I search for the strain along [11-20] under uniaxial stress that gives MgSn2Pb3Se6 (P3m1) a transverse strain of -0.655 % (tolerance 0.060 %), calculating with r2SCAN in VASP. My calculations are restricted to -2, -1, +1 and +2 %, so the answer has to come from those runs.

First run at +1 %: -0.316 %. The value so far is too high. Since a crystal that is stretched in one direction usually shrinks across it, I moved to +2 %, which gives -0.619 %. That is inside the tolerance, and I need no further runs.